We search 9 crystals of two elements for a maximum zone-centre phonon frequency without LO shift of 535 cm⁻¹, within 10 cm⁻¹, calculating one candidate at a time with RPBE in GPAW. We begin from the mean nearest-neighbour distances obtained in earlier calculations, shown for each candidate in the table that follows.

```
candidate             mean nearest-neighbour distance (Å)
NbC (rock salt)                                      2.25
NiSi2 (fluorite)                                     2.38
RuAs2 (Pnnm)                                         2.48
GaNi (CsCl type)                                     2.55
YBi (rock salt)                                      3.19
WC (zinc blende)                                     2.04
ScN (rock salt)                                      2.27
Al2Pt (antifluorite)                                 2.59
HfC (rock salt)                                      2.34
```

Among crystals of two elements, a larger mean nearest-neighbour distance has mostly gone together with a lower maximum zone-centre phonon frequency without LO shift in earlier results. This trend, which we apply only within crystals of two elements, guides our choice. The search starts with GaNi, for which the result is 191 cm⁻¹. The result is too low, so we pick WC, which has a smaller mean nearest-neighbour distance of 2.04 Å. Its calculation gives 584 cm⁻¹. Since the result is above the target, we turn to a crystal with a larger mean nearest-neighbour distance, namely NbC (2.25 Å). It gives 511 cm⁻¹. After three runs, the search stops without finding the crystal it was meant to find. The rule behind the search and the values obtained so far place the wanted mean nearest-neighbour distance between 2.04 Å and 2.25 Å, but no remaining candidate has a mean nearest-neighbour distance in that range. Of the crystals computed, NbC came closest, with 511 cm⁻¹.